We ask which of 8 crystals of space group I-4m2 has a volume per atom of 26.1 Å³, within 0.6 Å³. We compute the volume per atom for one candidate at a time with PET-MAD-S 1.6 in UPET 0.3.1.

Each candidate is listed with its known mean atomic mass.

```
candidate  mean atomic mass (u)
Al2BAs3                      48
TaWO4                        71
Ga2InAs3                     80
Ga3Sb2P                      81
ZrHfSi2O8                    38
Zn4PbS5                      63
Mg3Hg2S5                     63
ScGeBiTe4                   120
```

Earlier results for crystals of space group I-4m2 show that a higher mean atomic mass mostly goes with a larger volume per atom. This trend guides the choice of candidates.

1. We compute ScGeBiTe4 first and obtain 32.1 Å³.
2. The value lies above the target, so we move to a lower mean atomic mass. Ga3Sb2P has 81 u and gives 25.8 Å³.

It matches 26.1 Å³ within the tolerance. The search ends after two runs.